This search looks for the thickness of a hydrogen-capped film with (10-10) faces that brings the electron affinity of SiGe3 (P6_3mc) to 3.206 eV within 0.030 eV, using VASP 6.6.1 with r2SCAN+rVV10. The structures used here were relaxed beforehand with PBE. Calculations are possible at 3.5, 7, 10.4 and 13.9 Å, and at no other settings.

To begin, we calculate at 13.9 Å. The result is 3.695 eV. With the first run at the end of the range already too high, every remaining candidate lies on one side. The workflow picks 10.4 Å and obtains 3.613 eV. The direction is right and the step was too short. Going on to 7 Å, we get 3.513 eV. The last step went the right way but not far enough, so we go further, to 3.5 Å. It gives 3.193 eV. That is close enough to 3.206 eV, and the search ends after four runs.